## Finding the pressure that gives Mn6NiIrN2 (P4/mmm) the wanted lattice parameter c

I looked for the pressure at which Mn6NiIrN2 (P4/mmm) has a lattice parameter c of 7.353 Å, within 0.004 Å. The runs used PBEsol in VASP. We can only run it at 0, 2.5, 5 and 10 GPa.

I began with a run at 0 GPa. It came out at 7.380 Å. The value so far is too high. We know that pressure usually shortens the lattice parameters. So I tried 2.5 GPa next. It gives 7.360 Å. That went the right way, but not far enough. Next was 5 GPa, further on. It gave 7.341 Å. Between 2.5 GPa and 5 GPa there is no other setting. The target of 7.353 Å is between their results, yet neither is within the tolerance. So I stop here. The closest is 2.5 GPa, at 7.360 Å. Interpolating gives about 3.4 GPa.